# Finding the pressure at which LiHf2SbO6 (I-42m) reaches a target mean nearest-neighbour distance

At which pressure does the mean nearest-neighbour distance of LiHf2SbO6 (I-42m) reach 2.1015 Å, within 0.0010 Å? This question is answered by calculations with PBEsol in VASP 6.6.1. Each run must use one of the following settings: 0, 2, 4 and 8 GPa.

The first run, at 0 GPa, gives 2.1311 Å. The value obtained so far is too high. Since pressure usually brings the atoms closer together, the next run uses 4 GPa, which gives 2.1158 Å. According to a straight line through the last two points, the target lies at roughly 7.7 GPa. At 8 GPa, the nearest available setting, the value is 2.1018 Å. With this value the target of 2.1015 Å is met within the tolerance, and the search is finished.